The aim is to find the biaxial strain in the (001) plane for which CoNiIrSi6 (I4mm) has a volume per atom of 14.07 Å³, with a tolerance of 0.03 Å³. Each run is a calculation with PBE in VASP. Results can be looked up for the settings -3, -1.5, 0, +1.5 and +3 %, but not for any intermediate setting.

At 0 %, the first run gives 13.91 Å³.

At this point the result is too low. It is known that stretching a crystal usually gives it more volume. The search therefore continues with +1.5 %, and the value becomes 14.05 Å³.

This meets the target within the tolerance. In total the search took two runs.